**Setting the volume per atom of CdSe (wurtzite) through adjustment of the isotropic strain**

The question addressed here is which isotropic strain gives CdSe (wurtzite) a volume per atom of 32.3 Å³, to within 0.2 Å³. Runs are carried out with PBE in the unnamed plane-wave code. The available runs are restricted to -2.1, -1.01, -0.65, 0 and +2.78 %.

The first run, at −2.1 %, gives 27.9 Å³. The value so far is too low. Since a stretched lattice has more volume per atom, the next setting lies on the side this indicates, and −1.01 % gives 28.9 Å³. A straight line through the last two runs reaches the target at about +2.70 %. The nearest available setting is +2.78 %, which gives 32.3 Å³. This is within tolerance of the target, so the search ends here.